The task is to find, among 11 crystals that contain oxygen, a crystal with a minimum direct gap of 1.5 eV to within 0.1 eV. Each candidate is calculated in turn with PBEsol+D3 in GPAW 26.7.0. The calculations start from structures that had already been relaxed with PBE.

For each candidate, the mean atomic mass is already available, as shown in the following table.

| candidate | mean atomic mass (u) |
|---|---|
| GaBiO4 (P3_121) | 57.1 |
| Si2As2O (Cmc2_1) | 44.4 |
| MgZn2O3 (Cm) | 33.8 |
| Zn2Al2GaInO8 (Pm) | 35.5 |
| LiBiO3 (R-3c) | 52.8 |
| MgSeO4 (Cmcm) | 27.9 |
| MgO (wurtzite) | 20.2 |
| Cd2SeSO8 (Pm) | 38.7 |
| MgZnO2 (P3m1) | 30.4 |
| Li2O (antifluorite) | 10.0 |
| GeSnO4 (I4_1md) | 42.6 |

For crystals that contain oxygen, earlier results indicate that the minimum direct gap is mostly smaller where the mean atomic mass is higher, and the search made use of this.

We begin with Cd2SeSO8, which gives 2.3 eV. The value exceeds the target, so the next candidate has a higher mean atomic mass. This is Si2As2O, with 44.4 u, and it gives 1.4 eV. Its value matches the target of 1.5 eV within the tolerance, so this crystal is the one the search was looking for.